In this section, 16 crystals of four elements were searched for one with a band gap of 4.37 eV to within 0.20 eV. The runs were made one after another with PBE0 in VASP. The volume per atom of each candidate was known from earlier calculations and is listed in the following table.

| candidate | volume per atom (Å³) |
|---|---|
| AlCd2CuTe4 (I-42m) | 31.3 |
| MgSnPbS3 (P3m1) | 22.9 |
| AlCd2AgTe4 (I-42m) | 33.0 |
| LiMg2GaS4 (I-42m) | 21.4 |
| LiMg2AlSe4 (I-42m) | 24.7 |
| InSiCN (P3m1) | 12.5 |
| Na2AlBSe4 (I-4) | 22.9 |
| Ga2CuAgSe4 (I-4) | 23.5 |
| Mg2InCuS4 (I-42m) | 22.1 |
| Al2CuAgTe4 (I-4) | 29.1 |
| Ga4GeSb2Se (I-42m) | 26.4 |
| AlCd2AuTe4 (I-42m) | 32.5 |
| MgSnPbTe3 (P3m1) | 31.0 |
| AlSiCN (P3m1) | 10.3 |
| In4GeSb2Se (I-42m) | 32.2 |
| GaInCu2Se4 (I-4) | 23.4 |

The selection was guided by earlier results for crystals of four elements, in which the band gap was mostly smaller where the volume per atom was larger.

Starting with LiMg2GaS4, the calculation gave 5.07 eV. The value lay above the target. The next candidate therefore had a larger volume per atom: LiMg2AlSe4, with 24.7 Å³, which gave 4.51 eV. It was thus the crystal that had been looked for, with a result matching the target of 4.37 eV.